I looked for the strain along [010] under uniaxial stress at which the density of PdPt3Ge4 (Pm) hits 12.66 g/cm³ (tolerance 0.01 g/cm³), using PET-OMAD-S in UPET 0.3.1. Runs are only available at -2, -1, 0, +1 and +2 %.

First run at 0 %, result 12.69 g/cm³. Stretching a crystal usually lowers its density. With the current value too high, that points to +2 %, and the run there gives 12.63 g/cm³. A linear estimate from the last two runs points to about +1.0 %, so I ran the nearest setting, +1 %: 12.66 g/cm³. That is within the tolerance, so the search stops here.